This search asks which pressure gives LaYGa2O6 (R32) a density of 6.884 g/cm³, with a tolerance of 0.020 g/cm³. The answer comes from a series of calculations with MACE-MPA-0 in MACE 0.3.16. Only 0, 5, 10 and 15 GPa are available as settings for the runs, and any answer must be chosen from among them.

Our first calculation, at 0 GPa, yields 6.528 g/cm³. Because the current value is too low, we need to push it the other way. Here a basic physical fact helps: pressure raises the density. Following it, we choose 5 GPa and obtain 6.711 g/cm³. The last two runs define a straight line that crosses the target at around 9.7 GPa. At 10 GPa, the closest setting to that, the result is 6.874 g/cm³. That result is close enough to the target, 6.884 g/cm³, and the search ends after three runs.